**Finding a target density among crystals that contain gallium**

Question: which of 9 crystals that contain gallium has a density of 4.3 g/cm³, within 0.1 g/cm³? Density was calculated one candidate at a time with PET-MAD-S 1.6 in UPET. The mean atomic mass of each candidate is already known:

| candidate | structure | mean atomic mass (u) |
|---|---|---|
| Ga3AsN2 | P3m1 | 52.0 |
| Ga4BiSb3 | P-43m | 106.6 |
| Ga3InP4 | I-42m | 56.0 |
| GaIn3AsP3 | Pmm2 | 72.8 |
| ScAlGaInN4 | Pm | 39.1 |
| ZnAlGaSe4 | I-4 | 68.3 |
| ScGa2Au | Heusler | 95.3 |
| Sc3AlGa2N6 | C2/m | 32.1 |
| Sc2AlGaSiO8 | Cm | 26.4 |

Earlier results for crystals that contain gallium show that those with a higher mean atomic mass mostly have a higher density. That guides the choice here. The calculated density of ScGa2Au, the first candidate, is 9.2 g/cm³. Since the value is too high, a lower mean atomic mass is needed. Sc2AlGaSiO8, with 26.4 u, gives 4.2 g/cm³. That is close enough to 4.3 g/cm³ to be within the tolerance, so this crystal is the one sought.